This brief records a search among 12 crystals of four elements for an effective hole mass of 0.30 mₑ (tolerance 0.02 mₑ). Each candidate is calculated in turn with VASP at the TASK level. The crystal structures had been relaxed beforehand with HSE06.

For each candidate, the band gap has already been calculated. These values are as follows.

| candidate | structure | band gap (eV) |
|---|---|---|
| ZnAlAsSe | R3m | 2.9 |
| SrAlGaSe4 | P4/nbm | 2.9 |
| YSc2InN4 | P2/m | 1.7 |
| Al2CuAsTe2 | I-4m2 | 1.7 |
| Al2CuAsS2 | I-4m2 | 2.1 |
| In2Ag2TeSe3 | C2 | 1.0 |
| Ca2Mg4Se3S3 | P2/m | 3.9 |
| CuBSeS | I2_12_12_1 | 2.2 |
| Al2CuAsSe2 | I-4m2 | 1.9 |
| Ga2BAs2P | Imm2 | 0.9 |
| BeCdSi2As4 | I-4 | 1.9 |
| AlHgNO | Pmma | 3.4 |

Previous calculations on crystals of four elements show that a larger effective hole mass is mostly found together with a larger band gap. The next candidate is chosen with this in mind. The first result, for Ga2BAs2P, is 0.20 mₑ. The last value being too low, In2Ag2TeSe3 follows, with a larger band gap of 1.0 eV. It returns 0.29 mₑ. This crystal therefore meets the requirement, and the search concludes after two runs.